At which biaxial strain in the (0001) plane does the in-plane stress of MgCdTe2 (P3m1) come to −0.578 GPa, within 0.100 GPa? Calculations with PET-MAD-S 1.6 in UPET are used to answer this. Calculations are available only at the following settings: -1.6, -0.8, +0.8 and +1.6 %.

At +1.6 %, the first run yields 1.049 GPa. The next run uses +0.8 % and gives 0.537 GPa. This choice follows from the value so far being too high, since more stretching needs more tensile stress. A straight line through the last two runs reaches the target at about −0.94 %. The nearest available setting is −0.8 %, which gives −0.520 GPa. The result agrees with the target of −0.578 GPa within the tolerance, so the search stops here.